The question here is which of 11 crystals that contain zirconium has a maximum zone-centre phonon frequency without LO shift of 160.90 cm⁻¹, within 20.00 cm⁻¹, where the maximum zone-centre phonon frequency without LO shift is calculated with PBEsol in the unnamed plane-wave code one candidate at a time.

From previous calculations we already know the mean nearest-neighbour distance of each candidate. These values are listed here.

```
candidate   structure  mean nearest-neighbour distance (Å)
ZrO2         P4_2/nmc                                 2.07
LuZrHf2          Pmm2                                 3.13
ZrTi2NbN4        P4mm                                 2.10
Zr2Mo3N5        P-6m2                                 2.18
ZrCrN2         P4/mmm                                 2.18
Zr3Mo3C2N4      P-3m1                                 2.23
ZrHf3N4          Pmmm                                 2.24
BaZrAl2O6      P4/mmm                                 1.99
Zr2Ag          I4/mmm                                 2.99
ZrHfSn2O6      P4/mmm                                 2.23
SrZrO3           Amm2                                 2.14
```

Earlier results for crystals that contain zirconium show that those with a larger mean nearest-neighbour distance mostly have a lower maximum zone-centre phonon frequency without LO shift, and this guides which candidate to try next.

The first candidate is Zr3Mo3C2N4, and its maximum zone-centre phonon frequency without LO shift comes out as 612.45 cm⁻¹. The target lies below this value. The next crystal should have a larger mean nearest-neighbour distance, and Zr2Ag, at 2.99 Å, is chosen. Its result is 202.29 cm⁻¹. Drawing a straight line through the two latest results suggests a mean nearest-neighbour distance of roughly 3.07 Å. The closest remaining crystal is LuZrHf2, at 3.13 Å, which yields 154.02 cm⁻¹. This is the crystal we were looking for, so the search ends here, after three runs.